HfMoO5 (Pmn2_1): solving for the pressure at a wanted lattice parameter c

The aim is the pressure at which HfMoO5 (Pmn2_1) has a lattice parameter c of 13.058 Å (tolerance 0.007 Å). Runs were done with PET-OMAD-S in UPET. The setting can only take the values 0, 2, 4 and 6 GPa.

First run, at 0 GPa: 13.192 Å. The value so far is too high. Since pressure usually shortens the lattice parameters, the next setting to try is 4 GPa, which gives 13.098 Å. A straight-line estimate through the last two runs gives about 5.7 GPa. Running the nearest setting, 6 GPa, yields 13.055 Å. That is within the tolerance of the target, so the search stops here after three runs.